### Finding the thickness of a film with (11-20) faces that gives AlIn3N4 (P3m1) a chosen mean nearest-neighbour distance

This search looks for the thickness of a film with (11-20) faces that gives AlIn3N4 (P3m1) a mean nearest-neighbour distance of 2.013 Å, to within 0.003 Å. Each run is a PBEsol calculation in VASP. The possible settings are 3.4, 5.1, 6.9 and 8.6 Å. Values between them were not calculated.

The first run is made at 5.1 Å. The result is 1.998 Å. This lies below the target. To find the direction, a run at 6.9 Å follows. It yields 2.001 Å. The target is still further on. The next run is made at 8.6 Å. It gives 2.015 Å. This is within the tolerance, and the search ended.